## Search across selenium-doped crystals that contain sulfur for a given change in volume per atom

The aim is to find, among 11 selenium-doped crystals that contain sulfur, one with a change in volume per atom of 1.201 % within 0.030 %. Candidates are calculated one by one using PET-OMAD-S in UPET 0.3.1. For reference, the table below lists the distance to the site's neighbours of every candidate, taken from earlier calculations.

| candidate | crystal structure | defect | mean distance to neighbours (Å) |
|---|---|---|---|
| ReMoTe2S2 | Imm2 | Se-doped, cell of 24 atoms | 2.674 |
| CdHgS2 | P3m1 | Se-doped, cell of 36 atoms | 2.631 |
| TlNi2S2 | I4/mmm | Se-doped, cell of 25 atoms | 2.372 |
| CdS | zinc blende | Se-doped, cell of 32 atoms | 2.619 |
| Nb2CS | P6_3/mmc | Se-doped, cell of 32 atoms | 2.663 |
| PbS | rock salt | Se-doped, cell of 32 atoms | 3.006 |
| ZnHgS2 | P6_3mc | Se-doped, cell of 32 atoms | 2.501 |
| Be2Cd3S5 | R3m | Se-doped, cell of 30 atoms | 2.569 |
| SbAsTe2S | R3m | Se-doped, cell of 35 atoms | 2.933 |
| CuS2 | Pa-3 | Se-doped, cell of 24 atoms | 2.184 |
| Sn2TeS | R-3m | Se-doped, cell of 28 atoms | 2.971 |

Among selenium-doped crystals that contain sulfur, a larger distance to the site's neighbours has mostly gone with a smaller change in volume per atom in earlier results. The search uses this to decide which candidate to try. We begin with Se-doped Sn2TeS, which gives 0.718 %. Too low. The next choice is Se-doped ReMoTe2S2, whose distance to the site's neighbours of 2.674 Å is smaller, and it yields −1.585 %. Against the rule of thumb, Se-doped ReMoTe2S2 takes the value further from the target. Clearly the distance to the site's neighbours is not all that matters, and the search goes on. As the value falls short of the target, a crystal with a smaller distance to the site's neighbours is chosen next. This is Se-doped TlNi2S2, at 2.372 Å, and the result is 1.020 %. Since the value is too low, Se-doped CuS2 is tried next because of its smaller distance to the site's neighbours of 2.184 Å. Its result is 1.216 %. This crystal meets the target of 1.201 %, which concludes the search after four runs.